For TiSnPb2S6 (Amm2), the mean nearest-neighbour distance depends on the pressure. The search seeks a mean nearest-neighbour distance of 2.4117 Å, within 0.0008 Å. The calculations use Quantum ESPRESSO 7.5 with PBEsol. Calculations are available only at 0, 1, 2 and 4 GPa.

The first run, at 1 GPa, gives 2.4066 Å. So far the value was too low. The search moved to 0 GPa because pressure usually brings the atoms closer together. This run gave 2.4122 Å. This is within the tolerance, and the search ended.